We search 10 films that contain palladium for a net spin moment per atom of 1.699 μB within 0.040 μB, running r2SCAN in VASP 6.6.1 on one candidate after another. The structures are relaxed with PBE first and then used as they are. We already know the density of states near the Fermi level of each candidate from earlier calculations, listed here.

| candidate | crystal structure | film | DOS within 0.2 eV of the Fermi level (states/eV per atom) |
|---|---|---|---|
| MnCoPd2(110) | Pmmm | 6.7 Å | 0.567 |
| Ni3Pd2(100) | C2/m | 11.2 Å | 0.901 |
| Ni3Pd(111) | – | 8 Å, Ni at the surface | 0.976 |
| FePd(11-20) | R-3m | 8.1 Å | 0.715 |
| FePd3(111) | Cu3Au type | 9.0 Å | 0.640 |
| CoNiPd(11-20) | P3m1 | 3.9 Å | 0.913 |
| Ni2Pd(10-10) | CdI2 type | 11.4 Å | 0.954 |
| Fe2Ni2Pd(100) | – | 7 Å, Pd at the surface | 0.796 |
| Pd5Ru(10-10) | – | 14 Å, Ru at the surface | 1.118 |
| CoNi3Pd2(010) | Amm2 | 3.7 Å | 0.952 |

Among films that contain palladium, those with a higher density of states near the Fermi level mostly have a smaller net spin moment per atom, according to earlier results. We use this to choose the next candidate.

We start with CoNiPd(11-20), which gives 1.099 μB. That is too low, so the next candidate has a lower density of states near the Fermi level: FePd(11-20), at 0.715 states/eV per atom. It gives 1.725 μB. FePd(11-20) lands at 1.725 μB, within tolerance, and ends the search after two runs.